The thickness of a film with (101) faces that gives Zr2Rh (I4/mcm) a chosen mean nearest-neighbour distance

For Zr2Rh (I4/mcm), the aim is to locate the thickness of a film with (101) faces at which the mean nearest-neighbour distance equals 2.679 Å within 0.006 Å. The runs below were done with r2SCAN in the unnamed plane-wave code. Calculations for this entry are available only at 4.2, 6.3, 8.4 and 10.5 Å.

The opening run is made at 6.3 Å and comes out at 2.651 Å. The value lies below the target. With only one point it is unclear in which direction to move, so the next run is at 4.2 Å. It gives 2.553 Å. The value moved in the wrong direction, so the search turns around to 8.4 Å, which yields 2.653 Å. The direction is right but the distance too short. At 10.5 Å, further along, the value comes out at 2.678 Å. With this the result falls inside the tolerance, so no further runs are needed.